# InAlSb2 (P-4m2): choosing the strain along [100] under uniaxial stress to reach a target uniaxial stress

Using PET-MAD-S 1.6 in UPET, we look for the strain along [100] under uniaxial stress at which the uniaxial stress of InAlSb2 (P-4m2) equals 0.267 GPa to within 0.060 GPa. We can run the calculation at -1, -0.5, +0.5 and +1 %, and at no other setting.

The first run, at -1 %, gives -0.621 GPa. The result so far is too low, and more stretching needs more tensile stress. On that basis the search continues with +0.5 %, which returns 0.296 GPa. Since this is within the tolerance, we stop here. An interpolation between the runs suggests that exactly 0.267 GPa lies at about +0.453 %.